Among 13 crystals that contain lithium, a crystal with a density of 10.2 g/cm³ is sought, within a tolerance of 0.2 g/cm³. Each candidate is calculated in turn, with r2SCAN+D3(BJ) in the unnamed plane-wave code. For all candidates, the mean atomic mass is available in advance. The values are as follows.

| candidate | structure | mean atomic mass (u) |
|---|---|---|
| LiGeBO4 | I-4 | 22.05 |
| LiOsO3 | R-3c | 49.03 |
| Li3AlGa2Se3S3 | Cm | 43.36 |
| Sr3LiNbO6 | R-3c | 41.70 |
| LiGa2AgSe4 | I-4 | 71.27 |
| Li2Se | antifluorite | 30.95 |
| LiIn2AgSe4 | I-4 | 82.54 |
| LiScO2 | R-3m | 20.97 |
| LiZrTa | P6_3/mmc | 93.04 |
| Na7LiSe4 | P-43m | 40.31 |
| LiAgAuSn | F-43m | 107.62 |
| NaLiTaNbO6 | R3 | 39.98 |
| LiAsO2 | P3m1 | 28.46 |

Earlier results for crystals that contain lithium show that those with a higher mean atomic mass mostly have a higher density. This trend guides the choice of candidates here.

1. The first calculation, for LiGeBO4, yielded 3.7 g/cm³.
2. The value lies below the target. The next calculation was for LiAgAuSn, which has a higher mean atomic mass (107.62 u), and the result was 10.2 g/cm³.

The result for LiAgAuSn, 10.2 g/cm³, meets the target. It was found after two runs.